Suppose we want a crystal with a minimum direct gap of 4.1 eV, give or take 0.2 eV, among 13 crystals of space group P3m1. We calculate the minimum direct gap of the candidates one by one with AM05, using SIESTA. The structures themselves come from an earlier relaxation with PBEsol, not from the method used for the properties. Here are the candidates with their mean atomic mass, which is known in advance.

```
candidate    mean atomic mass (u)
GaAlAs2                     61.64
ScAl2N3                     23.49
Al2BN3                      17.80
Mg3Zn2CdO6                  34.34
AlGa3In2P6                  54.30
MgZn3O4                     35.56
Ge3TeSeS                    76.09
ScInN2                      46.95
LaLuO3                      72.38
AlGaB2N4                    21.79
ScAl3N4                     22.74
AlGa3In2N6                  45.82
AlGa3In2As6                 76.28
```

For crystals of space group P3m1, earlier results show that the mean atomic mass and the minimum direct gap mostly move in opposite directions, so that a higher mean atomic mass goes with a smaller minimum direct gap. We used this trend to pick the next candidate. The first candidate is ScAl3N4, and its minimum direct gap comes out as 3.0 eV. That is too low. The next candidate should have a lower mean atomic mass, so we choose Al2BN3, with 17.80 u, and obtain 4.6 eV. The last two results define a straight line, which meets the target at a mean atomic mass of about 19.34 u. Of the remaining candidates, AlGaB2N4 with 21.79 u is nearest to this, and it gives 4.0 eV. So this is the crystal that was sought, and the search ends at this point.